### A search over the share of Co replaced by Fe for a target Sommerfeld coefficient of Co (hcp)

I ask at which share of Co replaced by Fe the Sommerfeld coefficient of Co (hcp) reaches 11.06 mJ/(K²·mol of atoms), within 0.40 mJ/(K²·mol of atoms), and answer this with PBEsol+DMFT calculations in w2dynamics. The structures used here had been relaxed beforehand with PBEsol, a different method. The calculations assume a paramagnet at 600 K. The settings available to me were 0, 16.7, 50, 83.3 and 100 %, and I have no results in between.

The initial run at 0 % gives a value of 12.68 mJ/(K²·mol of atoms). I began at an extreme of the setting range and obtained a value above the target. That left settings on one side only, and I continued with 16.7 %, which yielded 11.10 mJ/(K²·mol of atoms). The result agrees with 11.06 mJ/(K²·mol of atoms) within the tolerance, which concluded the search. In total I made two runs.